We look for a crystal with a volume per atom of 26.681 Å³ within 0.400 Å³ among 11 crystals of space group P3m1. Each candidate gets its own rev-vdW-DF2 calculation in CP2K.

For each candidate, the mean atomic mass is already known:

```
candidate   mean atomic mass (u)
Ge4TeSe4S3                 69.18
PtSnS4                     73.67
LiBS2                      20.47
HfWSe2S2                   97.40
PdTeSe                    104.33
ScGe2SbS5                  52.48
HfTiTe2Se2                106.58
InBSbN                     65.35
In3GeSbSe7                 90.97
NbMoTe2Se2                100.33
GePbC2                     75.96
```

Earlier results on crystals of space group P3m1 guide the search. In that group, crystals whose mean atomic mass is higher mostly have a larger volume per atom. GePbC2 comes first. Its volume per atom is 15.531 Å³. Too low, so we turn to a higher mean atomic mass and pick HfTiTe2Se2 (106.58 u). The result is 26.520 Å³. That matches the target 26.681 Å³ within the tolerance, and the search stops at this crystal after two runs.